**Screening crystals of 5 elements for a target band gap**

The aim is to find which of 11 crystals of 5 elements has a band gap of 1.577 eV, within 0.080 eV. The band gap is calculated with PBE in VASP, one candidate at a time.

Each candidate's mean atomic mass, which is already available, is given in the table below.

```
candidate,structure,mean atomic mass (u)
Fe4NiPdPt2B4,Amm2,68.49
Mg3ZnCd2Se3S3,Cm,58.02
HfCo2RhIr3As4,Amm2,115.96
Al2In2BiSbP2,Pm,84.54
Na2Sr6BiSbO12,R-3,49.75
Ga2In2Sb2AsP,P1,89.81
Cs2LiSbI4Br2,Pm,106.19
K3NaCu4Mo4N8,I-4m2,44.52
Li4Hf2SiGeO10,P-4m2,35.86
Tl2SnPbICl5,Pmmm,103.88
Sc2AlGaIn2N6,Pm,41.69
```

In earlier results for crystals of 5 elements, candidates with a higher mean atomic mass have mostly had a smaller band gap. This is used here to narrow the choice.

1. For Cs2LiSbI4Br2, the first candidate, the result is 0.495 eV.
2. Since the last result is too low, Al2In2BiSbP2 is chosen next for its lower mean atomic mass of 84.54 u. The calculation gives 0.000 eV.
3. The result for Al2In2BiSbP2 moved away from the target, contrary to the rule of thumb, so the mean atomic mass is evidently not all that counts. The search continues. To raise the value toward the target, we move to a lower mean atomic mass with Na2Sr6BiSbO12, whose mean atomic mass is 49.75 u. Its result is 1.977 eV.
4. Joining the last two results with a straight line points to a mean atomic mass of about 56.79 u. Among those still untried, Mg3ZnCd2Se3S3 (58.02 u) is nearest, and its result is 1.643 eV.

Mg3ZnCd2Se3S3 meets the target of 1.577 eV with 1.643 eV, after four runs.